**Determination of the shear strain between [1-100] and [0001] at which Ge (P6_3/mmc) attains a specified mean nearest-neighbour distance**

The mean nearest-neighbour distance of Ge (P6_3/mmc) is to be brought to 2.4444 Å, within 0.0005 Å, by adjusting the shear strain between [1-100] and [0001]. Each run is a PET-OMAD-S calculation in UPET 0.3.1. Runs can be performed only at 0, +1.5, +3 and +4.5 %.

The first calculation, at 0 %, yields 2.4512 Å. At the extreme setting used first, the value was too high. This leaves only the settings on one side to be tried. The run at +1.5 % gives 2.4474 Å. A straight line through the last two runs reaches the target at about +2.7 %. The nearest available setting, +3 %, gives 2.4442 Å. The setting +3 % gives 2.4442 Å, which meets the target. In all, three runs were needed.